One of 12 crystals that contain nitrogen is wanted whose mean nearest-neighbour distance is 1.746 Å within 0.020 Å. The mean nearest-neighbour distance comes from SevenNet-0 runs in SevenNet, one crystal per run. The table gives the known mean atomic mass of every candidate.

| candidate | structure | mean atomic mass (u) |
|---|---|---|
| TaV3N4 | Pmm2 | 48.73 |
| ZrHfN | Cmmm | 94.57 |
| Si3N4 | I-43d | 20.04 |
| MgCN2 | R-3m | 16.08 |
| Nb4CN3 | P-3m1 | 53.21 |
| Ga6AsN5 | P31m | 46.94 |
| Zr3Si3N8 | R-3m | 33.57 |
| Zr3TiNb2N6 | C2/m | 49.28 |
| ScAlIn2N4 | Cmmm | 44.70 |
| TaW2N3 | Immm | 98.44 |
| Mg4SbI2N | I-4m2 | 60.85 |
| Y3Sc2GaN6 | Cm | 42.53 |

Among crystals that contain nitrogen, a higher mean atomic mass has mostly gone with a larger mean nearest-neighbour distance in earlier results, and the search uses this.

Zr3TiNb2N6 comes first and gives 2.196 Å.

The value exceeds the target, so the next candidate has a lower mean atomic mass. MgCN2, at 16.08 u, gives 1.479 Å.

A straight line through the last two results gives a target mean atomic mass of about 28.44 u. Zr3Si3N8, at 33.57 u, is the closest one left and yields 1.974 Å.

The linear estimate is a mean atomic mass of about 25.51 u. Of the remaining candidates, Si3N4 comes closest with 20.04 u, and it gives 1.755 Å.

This crystal is the one sought, and the search ends here.